## Selection of a crystal with a given lattice parameter a from crystals of space group P3 that contain oxygen

Objective: identify which of 13 crystals of space group P3 that contain oxygen has a lattice parameter a of 5.203 Å, within 0.030 Å. The lattice parameter a is calculated for one candidate at a time with MACE-MPA-0+D3(BJ) in MACE.

The mean atomic mass of each candidate is already known and is listed below.

```
candidate      mean atomic mass (u)
Ba2GaFe3O8                     45.7
Ba2SrSi6N2O12                  32.6
Ba2GaIn3O8                     58.3
Ba2Al3GaO8                     39.5
Si3GeO8                        23.7
GeSn3O8                        46.4
Si2GeCO8                       22.4
Si2SnCO8                       26.2
Na4TeSeO6                      32.9
TiSi2CO8                       20.3
Ba2Sc3GaO8                     43.4
SiGeSn2O8                      38.8
BaNa2MgPNO8                    27.2
```

In earlier results for crystals of space group P3 that contain oxygen, crystals with a higher mean atomic mass mostly also had a larger lattice parameter a, and this is used to direct the search. The first candidate is Ba2Al3GaO8. Its lattice parameter a is 5.268 Å. The value is too high. SiGeSn2O8, with its lower mean atomic mass of 38.8 u, is calculated next and yields 5.340 Å. SiGeSn2O8 moves the result in the wrong direction. The rule based on mean atomic mass does not hold in this case, and the search is continued. To lower the result, Na4TeSeO6 is chosen, whose mean atomic mass is lower (32.9 u). Its value is 5.646 Å. The result for Na4TeSeO6 moved away from the target, contrary to the rule of thumb. Mean atomic mass therefore does not determine the outcome alone. The search continues. Since the value exceeds the target, the search moves to a lower mean atomic mass. Si2SnCO8, at 26.2 u, gives 4.913 Å. From a linear estimate, the target corresponds to a mean atomic mass near 28.9 u. BaNa2MgPNO8, with 27.2 u, is the nearest remaining choice and gives 5.209 Å. The value lies within the tolerance around the target of 5.203 Å, so this crystal is the one sought.